The target is a lattice parameter a of 3.628 Å for Al3GaAu2 (Pmmm), within 0.003 Å. To find the pressure that gives it, runs with PBE in VASP 6.6.1 were made. For this search, the permitted settings are 0, 3, 6 and 9 GPa and no others.

A first run at 0 GPa results in 3.675 Å. Because pressure usually shortens the lattice parameters, a value that is too high calls for a move toward 6 GPa. The run there gives 3.629 Å. With this, the search is complete after two runs.